This memo describes a search for the biaxial strain in the (0001) plane at which TiSiC2 (P3m1) has a minimum direct gap of 2.351 eV, within 0.005 eV. Each run is a calculation with PBE0 in VASP. The structures used here come from an earlier relaxation with PBE. Runs are possible at -2, -1, 0, +1 and +2 % and at no other setting.

The first run, at +2 %, gives 2.398 eV. The starting setting sat at the edge of what is available, and the value it produced is too high. That leaves only settings on one side. Running 0 % next gives 2.337 eV. The results at 0 % and +2 % bracket the target. A run at +1 %, between them, gives 2.360 eV. No available setting meets the tolerance. The target of 2.351 eV lies between the results for the neighbouring settings 0 % and +1 %, but neither result is close enough. The nearer one is +1 %, at 2.360 eV. A straight line between the two results reaches 2.351 eV at about +0.6 %.